I want to find, among 11 crystals of space group Amm2 that contain nitrogen, one with an electron–phonon coupling constant of 0.312 within 0.010. Each candidate is calculated separately with PBEsol in the unnamed plane-wave code. From earlier calculations, the candidates have the following Drude plasma energies.

| candidate | Drude plasma energy (eV) |
|---|---|
| TaW2CN2 | 4.3 |
| Nb3CN2 | 3.5 |
| Ta3CN2 | 3.7 |
| VW2CN2 | 4.4 |
| ZrHf2TiN2 | 3.8 |
| ZrHfTi2N2 | 3.7 |
| Ta2WN3 | 4.3 |
| HfTi3N2 | 3.8 |
| TiTaNbN3 | 3.3 |
| Ta2VCN2 | 3.5 |
| NbW2CN2 | 4.3 |

I choose using a trend from earlier results for crystals of space group Amm2 that contain nitrogen: where the Drude plasma energy is higher, the electron–phonon coupling constant is mostly larger as well.

First I calculate ZrHf2TiN2: 0.368. The value is too high, so the next candidate is Ta3CN2, with a lower Drude plasma energy of 3.7 eV. It yields 0.324. The result is above the target. Next I try Nb3CN2, whose Drude plasma energy is lower (3.5 eV), and obtain 0.306. With this I have found the crystal for the target of 0.312 after three runs.